At which thickness of a film with (110) faces does the density of states near the Fermi level of AlCo (CsCl type) reach 0.90 states/eV per atom, within 0.02 states/eV per atom? Calculations with PBE in GPAW answer this. Only the values 6, 10.1, 14.1 and 18.1 Å can be sampled in the calculations.

A first run at 14.1 Å yields 0.51 states/eV per atom. This is too low. One run does not show which way to go, so a second run is made at 10.1 Å. It gives 0.59 states/eV per atom. The last step went the right way but not far enough. The next run is at 6 Å, further on, and gives 0.90 states/eV per atom. The result is within the tolerance, so the search stops. In total we made three runs.